For GeTe (R3m), a density of 6.606 g/cm³ is targeted, with a tolerance of 0.010 g/cm³. The share of Ge replaced by Sn is varied, and each setting is calculated with PBEsol in the unnamed code. The search is restricted to 0, 25, 50, 75 and 100 %, since runs are possible at these settings alone.

Starting at 75 %, the calculation returns 6.455 g/cm³.

This value is too low. A single run does not show which way to go, so a second run is made at 25 %. It gives 6.353 g/cm³.

The last step went the wrong way. The next run is at 100 %, on the other side. It gives 6.607 g/cm³.

The result meets the target of 6.606 g/cm³ within the tolerance. No further run is needed, and the search ends after three runs.

An interpolation between the runs places the exact value of 6.606 g/cm³ at about 99.8 %.